Which share of Te replaced by Sb brings the film height of MoTe2 (sheet) to 3.828 Å within 0.009 Å? Runs with PBEsol in GPAW 26.7.0 answer this. We can only run the calculations at 0, 4.17, 7.14 and 12.5 %.

First run: 4.17 %, giving 3.784 Å. The result is below the target. A single run cannot tell the direction, so the next one is at 0 %. It gives 3.604 Å.

Wrong direction. We switch to the other side, at 12.5 %, and obtain 3.827 Å. This is within the tolerance, so the search ends.